Let's find a crystal among 9 crystals of three elements whose minimum direct gap is 0.7 eV, within 0.1 eV. We run GPAW with HSE06@PBE on one candidate at a time. Before any of this, the structures had already been relaxed with r2SCAN. For every candidate we already know the mean atomic mass, listed below.

```
candidate         structure  mean atomic mass (u)
Al5GaAs6               Pmm2                 54.51
SrPbO3               I4/mcm                 68.56
ZnGa2S4                 I-4                 47.58
K3Sb2Cl9               P321                 48.56
Si3GeO8                Pmmm                 23.74
ZnAl2S4                 I-4                 35.37
NaNbO3     cubic perovskite                 32.78
Si8Ge7C                  C2                 46.57
TaNbO5                   Pm                 50.55
```

To choose the next candidate, we lean on earlier results for crystals of three elements, which show that those with a higher mean atomic mass mostly have a smaller minimum direct gap.

Our first choice is TaNbO5, and we get 4.3 eV. Too high. SrPbO3, whose mean atomic mass is 68.56 u, is higher in mean atomic mass and gives 0.7 eV. So this crystal is the one we wanted, and we are done.